At which pressure does the lattice parameter c of Sr2MnGeO6 (P-3m1) reach 4.791 Å, within 0.004 Å? Calculations with PBEsol in the unnamed code answer this. The possible settings are 0, 1.5, 3, 4.5 and 6 GPa, and no others.

First result: 4.829 Å, at 0 GPa.

The value so far is too high. Since pressure usually shortens the lattice parameters, the next setting is 3 GPa, which gives 4.791 Å. The target, 4.791 Å, is met within tolerance, and the search ends.